# Which pressure gives W2MoO9 (P4/mmm) the wanted lattice parameter a

I looked for the pressure that brings the lattice parameter a of W2MoO9 (P4/mmm) to 3.7926 Å, within 0.0020 Å, using r2SCAN in VASP and trying one setting after another. Bear in mind that the calculations can be set up at 0, 2, 4 and 8 GPa and at no other settings.

The first setting was 0 GPa, with a result of 3.8033 Å. Since the value was too high and pressure usually shortens the lattice parameters, the sensible next step was 4 GPa. It gave 3.7835 Å. Drawing a straight line through the last two results puts the target at roughly 2.2 GPa. The closest setting I could use was 2 GPa, and there the result was 3.7932 Å. Since this lies within the tolerance, the search was complete after three runs.